The goal is a crystal with a minimum direct gap of 1.23 eV. A deviation of up to 0.10 eV is accepted. There are 11 crystals that contain tellurium to choose from. We calculate them one by one with HSE06@PBE in GPAW 26.7.0. The geometries come from an earlier relaxation with PBE.

Each candidate is listed below with its known mean atomic mass.

```
candidate,structure,mean atomic mass (u)
MgTe,zinc blende,76.0
Te5Se,C2,119.5
Zn3Hg3TeSe3S2,P31m,102.2
ZnCd2Te3,P6_3mc,112.2
Pb3Te2Se,P-3m1,159.3
Mg3Te2Se,P3m1,67.8
TlBiTe2,R-3m,167.1
AlAgTe2,I-42d,97.5
MoTe3O12,R-3,41.9
Rb2TeBr6,Fm-3m,86.4
Mg2Cd2TeSe3,P3m1,79.7
```

Earlier results for crystals that contain tellurium show that those with a higher mean atomic mass mostly have a smaller minimum direct gap. This guides the choice of candidate.

1. We start with Mg2Cd2TeSe3. The calculated minimum direct gap is 1.64 eV.
2. Too high. The next candidate should have a higher mean atomic mass. AlAgTe2, at 97.5 u, gives 1.86 eV.
3. This result goes the wrong way. By the rule of thumb, AlAgTe2 should have come closer. Clearly the mean atomic mass is not the only factor. The search continues. Since the result is too high, Te5Se comes next. Its mean atomic mass of 119.5 u is higher. The calculation gives 0.67 eV.
4. A linear estimate from the last two results points to a mean atomic mass near 109.1 u. The closest remaining candidate is ZnCd2Te3 (112.2 u). Its result is 1.29 eV.

This crystal meets the target of 1.23 eV. No more candidates need testing.